We look for an estimated Vickers hardness of 5.4 GPa, within 0.1 GPa, among 13 crystals that contain aluminium. One crystal is calculated at a time. The method is r2SCAN, and the program is VASP 6.6.1. The table below lists the formation energy of each candidate. These values come from earlier calculations.

\begin{tabular}{lr}
\hline
candidate & formation energy (eV/atom) \\
\hline
GaAlSb2 (R3m) & -0.2421 \\
AlInAs2 (P-4m2) & -0.4996 \\
AlP (zinc blende) & -0.7483 \\
AlGa3Sb4 (Cm) & -0.2244 \\
Al3GaSb4 (Pm) & -0.2381 \\
AlIn2P3 (P3m1) & -0.4686 \\
AlIn3As3N (P3m1) & -0.2199 \\
Al3GaSb4 (P-43m) & -0.2471 \\
Al4Sb3P (Pmm2) & -0.3343 \\
AlAs (P4\_2/mnm) & -0.5598 \\
AlGa2Sb3 (P3m1) & -0.2384 \\
AlGaPN (Pmn2\_1) & -0.5717 \\
Al3GaSb4 (Amm2) & -0.2480 \\
\hline
\end{tabular}

Among crystals that contain aluminium, a higher formation energy usually goes with a lower estimated Vickers hardness. The search uses this to pick the next candidate. The first candidate is Al3GaSb4 (P-43m). Its estimated Vickers hardness comes out as 4.9 GPa. The result is below the target. The next candidate should have a lower formation energy. That is Al4Sb3P, at -0.3343 eV/atom, which gives 5.5 GPa. The result is within the tolerance of the target. This crystal is the answer, found after two runs.